# Searching films with (10-10) faces for a wanted surface energy

Among 13 films with (10-10) faces, I'm looking for one whose surface energy comes to 1.07 J/m², within 0.10 J/m². Method: SevenNet-l3i5+D3(BJ) in SevenNet, one candidate per run. For each candidate, the mean nearest-neighbour distance from earlier calculations is as follows.

```
candidate       crystal structure    film  mean nearest-neighbour distance (Å)
CdS(10-10)               wurtzite  14.3 Å                               2.5040
GaP(10-10)               wurtzite   9.9 Å                               2.3241
InN(10-10)               wurtzite   9.2 Å                               2.1128
AlP(10-10)               wurtzite  13.4 Å                               2.3335
ZnTe(10-10)                P6_3mc   5.0 Å                               2.5564
InSb(10-10)              wurtzite  15.7 Å                               2.8271
AlN(10-10)               wurtzite   8.1 Å                               1.8296
ZnO(10-10)               wurtzite  11.4 Å                               1.9400
CsCdBr3(10-10)           P6_3/mmc  13.2 Å                               2.9830
GaInS3(10-10)                 R32   5.5 Å                               2.3137
Al5GaN6(10-10)               P31m   4.7 Å                               1.8384
Na2MgPb(10-10)           P6_3/mmc  17.8 Å                               3.0737
Si5PbC6(10-10)               P31m   9.6 Å                               1.8623
```

The choice leans on earlier results for films with (10-10) faces, where a larger mean nearest-neighbour distance has mostly meant a lower surface energy. The first run is for Si5PbC6(10-10): 2.95 J/m². The result is above the target, so the next candidate should have a larger mean nearest-neighbour distance. InSb(10-10) has 2.8271 Å and comes out at 0.45 J/m². The last two results, joined by a straight line, point to a mean nearest-neighbour distance of about 2.5878 Å. Among the candidates left, ZnTe(10-10) is nearest, with 2.5564 Å, and gives 0.60 J/m². Too low. Going to a smaller mean nearest-neighbour distance, I picked AlP(10-10) (2.3335 Å), which gives 1.05 J/m². This result fits, so this crystal is the answer and the search ends.